A Poisson's ratio of 0.287, within 0.003, is targeted for InN (wurtzite) by varying the biaxial strain in the (0001) plane. All runs were made in Quantum ESPRESSO with PBEsol. The available settings are limited to 0, +1.5, +3 and +4.5 %.

Starting at +4.5 %, the result is 0.281.

A result that is too low at the edge of the range leaves only one direction open. Accordingly, +3 % was chosen next, giving 0.294.

No available setting reaches the target of 0.287 within tolerance. It is bracketed by the neighbouring settings +3 % and +4.5 %, of which +4.5 % is closer, with 0.281. From a straight line between the two results, the target would be met at about +3.8 %.